Which of 10 crystals that contain titanium has a Debye temperature of 420.1 K? A deviation of up to 20.0 K is accepted. The Debye temperature is computed with PBEsol in Quantum ESPRESSO, for one crystal after another. For all candidates, the mean atomic mass is known in advance. It is listed in the following table.

| candidate | mean atomic mass (u) |
|---|---|
| Ti3AlN4 (Pm-3m) | 28 |
| TiGaNi2 (Heusler) | 59 |
| HfTi2B6 (R-3m) | 38 |
| TiNbRu6 (P4/mmm) | 93 |
| Ti2GaCu (P4/mmm) | 57 |
| HfTi3Ni4Si4 (P-43m) | 56 |
| TiAlNi2 (Heusler) | 48 |
| TiAl (NiAs type) | 37 |
| Ti3TaC4 (Pm-3m) | 47 |
| SrTiO3 (cubic perovskite) | 37 |

For crystals that contain titanium, earlier results show a trend. Where the mean atomic mass is higher, the Debye temperature is mostly lower. The choice of candidates follows this trend.

The first calculation is for HfTi2B6. The Debye temperature is 956.8 K.

The value is too high. TiGaNi2 is calculated next, because its mean atomic mass of 59 u is higher. The result is 391.8 K.

The last two results define a straight line in mean atomic mass. This line meets the target near 58 u. Ti2GaCu is nearest to that, at 57 u, and gives 414.8 K.

This crystal is the one that was looked for. The search ends here.